Search for a target Young's modulus among crystals that contain aluminium

A crystal with a Young's modulus of 248 GPa within 10 GPa is sought among 11 crystals that contain aluminium. The calculations, performed one candidate at a time, employ MACE-MPA-0 in MACE. For each candidate, the volume per atom has been determined in earlier calculations. These values are collected below.

```
candidate	structure	volume per atom (Å³)
AlGa2BAs4	Pm	21.22
AlPd3	Cu3Au type	15.05
YAlO3	R-3	11.55
Sc3Ta3Al2N2	Amm2	15.81
MnAlCdCu	P4mm	14.97
Al2GaInAs3P	Amm2	24.23
MnAl2B6	C2/m	8.06
AlGa2N3	I-4m2	11.33
Al6Co2RhRu3	P2/m	13.00
LuZnAlPd	F-43m	17.56
AlInAg2Se4	Aem2	27.38
```

The choice of the next candidate is informed by earlier results for crystals that contain aluminium, in which the Young's modulus tends to be lower where the volume per atom is larger.

The initial candidate, AlGa2BAs4, returns a Young's modulus of 87 GPa.

The value lies below the target. The next candidate, AlGa2N3, has a smaller volume per atom of 11.33 Å³ and gives 250 GPa.

Accordingly, this is the crystal in question, and the search ends here.